### A search among crystals that contain lanthanum for a given mean nearest-neighbour distance

A search was undertaken among 11 crystals that contain lanthanum for a mean nearest-neighbour distance of 2.7074 Å, within 0.0500 Å. Candidates are treated individually, with rSCAN in GPAW 26.7.0. Each candidate's mean atomic mass, known beforehand, is given in the following table.

<table>
<tr><th>candidate</th><th>structure</th><th>mean atomic mass (u)</th></tr>
<tr><td>LaAs</td><td>rock salt</td><td>106.9</td></tr>
<tr><td>LaAg</td><td>CsCl type</td><td>123.4</td></tr>
<tr><td>LaTaO4</td><td>P-4m2</td><td>64.0</td></tr>
<tr><td>LaB6</td><td>Pm-3m</td><td>29.1</td></tr>
<tr><td>LaYGa2O6</td><td>R32</td><td>46.3</td></tr>
<tr><td>LaGa6</td><td>Pm-3m</td><td>79.6</td></tr>
<tr><td>CsLaNi4As4</td><td>C2/m</td><td>80.6</td></tr>
<tr><td>LaHg</td><td>CsCl type</td><td>169.8</td></tr>
<tr><td>LaMg3</td><td>Fm-3m</td><td>53.0</td></tr>
<tr><td>LaAl6</td><td>Pm-3m</td><td>43.0</td></tr>
<tr><td>LaIn3</td><td>Cu3Au type</td><td>120.8</td></tr>
</table>

Among crystals that contain lanthanum, earlier results indicate that a higher mean atomic mass mostly goes with a larger mean nearest-neighbour distance. The selection of candidates is guided accordingly.

The search started from LaMg3, for which the calculated mean nearest-neighbour distance is 3.2491 Å. The last result is too high, so a crystal with a lower mean atomic mass was taken next: LaB6, with a mean atomic mass of 29.1 u. It gave 1.8567 Å. A straight line through the last two results places the target at a mean atomic mass of about 43.7 u. Of the remaining candidates, LaAl6 comes nearest, at 43.0 u, and it gave 2.6797 Å. This identifies the crystal sought, and no further candidates need to be examined.